At which share of Ta replaced by V does the density of Ta2O5 (C2/c) reach 7.770 g/cm³, within 0.200 g/cm³? We answer this with HSE06 calculations in the unnamed code. Only a fixed set of settings can be used. These are 0, 25, 50, 75 and 100 %.

We start at 100 %. The result is 4.221 g/cm³. We started at an extreme setting. The value there is too low. This leaves settings on one side only. Next comes 75 %, with a result of 5.416 g/cm³.

A linear estimate puts the target at about 26 %. We choose the nearest setting, 25 %. The run gives 7.699 g/cm³. It is within the tolerance. So three runs were enough to reach the target.

The table below lists all runs in the order they were made.

```
share replaced (%)  density (g/cm³)
100                           4.221
75                            5.416
25                            7.699
```